Goal: find the pressure at which the band gap of Zr2SiGeO8 (R3m) reaches 4.74 eV, within 0.01 eV. Calculations with PBE in GPAW 26.7.0 answer this. The settings open to us are limited to 0, 1.5, 3 and 6 GPa.

Run one is at 3 GPa and gives 4.68 eV. The value is below the target. A single run says nothing about direction, so 1.5 GPa is tried as well and gives 4.64 eV. Following a straight line through the last two runs, about 5.3 GPa should hit the target. At 6 GPa, the nearest setting available, the result is 4.74 eV. The search ends with this run, as the result lies within the tolerance.